Our task is to find the biaxial strain in the (100) plane for which the in-plane stress of V2FeRu (P4/mmm) comes to 1.180 GPa, allowing a deviation of 0.100 GPa. The calculations are done with CHGNet 0.3.0 in the chgnet package. Runs were not possible at arbitrary settings. We could use -1.6, -0.8, +0.8 and +1.6 % and no others.

Our first calculation is at -0.8 %. The result is -0.685 GPa. The result so far is too low. Since more stretching needs more tensile stress, the next setting should lie on the side that corrects this, so we ran +1.6 %, which gave 1.624 GPa. Assuming the result changes linearly through the last two runs, the target lies at about +1.14 %. Using the nearest possible setting, +0.8 %, we obtain 0.902 GPa. We were not able to reach the target within the tolerance. It lies between the results for +0.8 % and +1.6 %, two neighbouring settings, and no setting exists between them. The best we can report is +0.8 %, with 0.902 GPa. A linear estimate places the target of 1.180 GPa at about +1.11 %.